Calculations with PBE, carried out in VASP for one candidate after another, are used to find which of 11 crystals of space group I-4m2 has an electronic permittivity of 9.08 within 0.08.

As a starting point, the minimum direct gap of each candidate is taken from earlier calculations and shown in the table.

| candidate | minimum direct gap (eV) |
|---|---|
| LaTaO4 | 2.969 |
| Zr2SiSnO8 | 3.402 |
| Zr2TiSiO8 | 3.505 |
| YTaSi2O8 | 3.491 |
| Sc2AlN3 | 2.404 |
| HfTiGe2O8 | 2.930 |
| ScTaO4 | 2.993 |
| YTaO4 | 3.034 |
| Al3As2P | 1.840 |
| NbAlSi2O8 | 3.456 |
| ZrSiO4 | 3.467 |

Within crystals of space group I-4m2, earlier results show the electronic permittivity mostly falling as the minimum direct gap rises, so that a larger minimum direct gap points to a lower electronic permittivity. This guides the selection.

The first candidate is LaTaO4, whose electronic permittivity comes out at 4.65.

This is too low, so a crystal with a smaller minimum direct gap comes next: Sc2AlN3, with 2.404 eV. It gives 6.21.

Being too low, the value points to a smaller minimum direct gap. Accordingly, Al3As2P (1.840 eV) is calculated next, giving 9.06.

That matches the target of 9.08 within the tolerance, so this is the crystal that was looked for.